A minimum direct gap of 1.8 eV, to within 0.1 eV, is sought among 13 crystals that contain sulfur. Each candidate in turn is calculated with LDA in GPAW 26.7.0. All crystal structures were relaxed beforehand with r2SCAN. Known values of mean atomic mass for the candidates are as follows.

| candidate | structure | mean atomic mass (u) |
|---|---|---|
| Pb2TeS | P4/nmm | 143.51 |
| CdPbS2 | P-4m2 | 95.93 |
| Sn2SeS3 | R-3m | 68.76 |
| NaCuH2S2 | Pm | 25.45 |
| ZnAu2SiS4 | I-42m | 76.96 |
| Li2ScAsS4 | C2/m | 32.75 |
| Sr2CaS3 | P-3m1 | 51.92 |
| In2TeS2 | I4_1md | 84.27 |
| GeSnSeS | R3m | 75.59 |
| HfBeAg2S4 | I-42m | 66.44 |
| HfSi3S8 | C2/m | 43.27 |
| NaAgH2S2 | Pm | 32.83 |
| Pb8SeS7 | P2/m | 122.56 |

For crystals that contain sulfur, previous results indicate that the mean atomic mass and the minimum direct gap tend to move in opposite directions, a higher mean atomic mass mostly accompanying a smaller minimum direct gap. The next candidate is chosen with this in mind.

For Sr2CaS3, the first candidate, the minimum direct gap comes out at 2.8 eV. The result is above the target, which points to a crystal with a higher mean atomic mass. CdPbS2, whose mean atomic mass is 95.93 u, gives 1.2 eV. The last two results, taken on a straight line, point to a mean atomic mass of about 79.43 u. Of those still untried, ZnAu2SiS4 (76.96 u) lies closest, and it gives 0.2 eV. The result for ZnAu2SiS4 moved away from the target, against the rule of thumb, so mean atomic mass is not all that counts. The search continues. Since the result falls short of the target, HfBeAg2S4 is chosen next for its lower mean atomic mass of 66.44 u. Its value is 1.8 eV. This crystal matches the target within the tolerance and is the one sought.